Our goal is a maximum zone-centre phonon frequency without LO shift of 407 cm⁻¹, within 20 cm⁻¹, among 10 crystals that contain scandium. We run PET-MAD-S 1.6 in UPET 0.3.1 on one candidate at a time. The table below lists the mean atomic mass of each candidate, which is already known.

```
candidate     structure  mean atomic mass (u)
Sc4GaN5            R-3m                    32
ScCuSn     half-Heusler                    76
ScAl2GaN4         P-42m                    28
Sc3ZrN4           Pm-3m                    35
Sc2TaNbN4         P-6m2                    52
ScAg          CsCl type                    76
Sc3In2N5           R-3m                    43
Sc2AlAg           F-43m                    56
ScBSe3            I-4m2                    59
ScInN2              R3m                    47
```

Among crystals that contain scandium, a higher mean atomic mass mostly goes with a lower maximum zone-centre phonon frequency without LO shift, according to earlier results. That helps us decide which candidate to try.

We start with ScAg, which gives 162 cm⁻¹. That is too low, so we move to a crystal with a lower mean atomic mass: Sc2AlAg, at 56 u. It gives 259 cm⁻¹. Too low. We pick Sc3In2N5, whose mean atomic mass is lower at 43 u, and obtain 683 cm⁻¹. From a straight line through the last two results, the target should sit at a mean atomic mass of about 51 u. Sc2TaNbN4, with 52 u, is the nearest remaining candidate and gives 682 cm⁻¹. The search stops here with no hit. Judging from the results and the selection rule, the mean atomic mass of the wanted crystal should lie between 52 u and 56 u, and no candidate left on the list has a mean atomic mass in that window. For reference, the nearest value came from Sc2AlAg: 259 cm⁻¹.